Si (P6_3/mmc): adjusting the biaxial strain in the (0001) plane to obtain a set minimum direct gap

This search looked for the biaxial strain in the (0001) plane that gave Si (P6_3/mmc) a minimum direct gap of 1.067 eV, within 0.020 eV. The minimum direct gap was calculated with PBEsol, using SIESTA. For this question, the available settings were -2.25, -1.5, -0.75 and 0 %, and each run used one of these values.

A first run was made at 0 %. It gave 0.930 eV. Since the first run had been at the end of the available settings and its value was too low, the remaining candidates all lay on one side. Running −0.75 % next gave 1.064 eV. This was within the tolerance of the target, so the search ended.